A crystal with a chosen density among crystals of space group P1

Which of 14 crystals of space group P1 has a density of 3.374 g/cm³, within 0.080 g/cm³? Each candidate is calculated in turn. The calculations use PET-OMat-S in UPET 0.3.1. Known values of the mean atomic mass for the candidates are these.

```json
[
  {"candidate": "Si3Ge5SnPb", "mean atomic mass (u)": 77.33},
  {"candidate": "TaVMoO8", "mean atomic mass (u)": 41.44},
  {"candidate": "SiPb11", "mean atomic mass (u)": 192.27},
  {"candidate": "Al2GaInSb4", "mean atomic mass (u)": 90.69},
  {"candidate": "Al5Ga2InAs2P6", "mean atomic mass (u)": 45.30},
  {"candidate": "In12Bi2SbAs3P6", "mean atomic mass (u)": 97.01},
  {"candidate": "SiSnC8", "mean atomic mass (u)": 24.29},
  {"candidate": "Hf2Sn2Te3Se4S", "mean atomic mass (u)": 110.43},
  {"candidate": "Si6Ge5C", "mean atomic mass (u)": 45.31},
  {"candidate": "ScAl6Ga3In2P12", "mean atomic mass (u)": 42.39},
  {"candidate": "Mg2Zn2TeSeS2", "mean atomic mass (u)": 56.26},
  {"candidate": "Mg4ZrSi2SnN8", "mean atomic mass (u)": 29.71},
  {"candidate": "AlGa4In7As12", "mean atomic mass (u)": 83.69},
  {"candidate": "Al2GaInP4", "mean atomic mass (u)": 45.30}
]
```

Earlier results for crystals of space group P1 show a trend. Those with a higher mean atomic mass mostly have a higher density. This guides the choice. The rule applies only to crystals of space group P1.

1. A first calculation for ScAl6Ga3In2P12 gives 3.173 g/cm³.
2. That is too low. The next candidate has a higher mean atomic mass. It is Si6Ge5C, with a mean atomic mass of 45.31 u. It gives 3.855 g/cm³.
3. That is too high. The next candidate has a lower mean atomic mass. It is Al5Ga2InAs2P6, with a mean atomic mass of 45.30 u. It gives 3.396 g/cm³.

This crystal is the one sought. The search ends.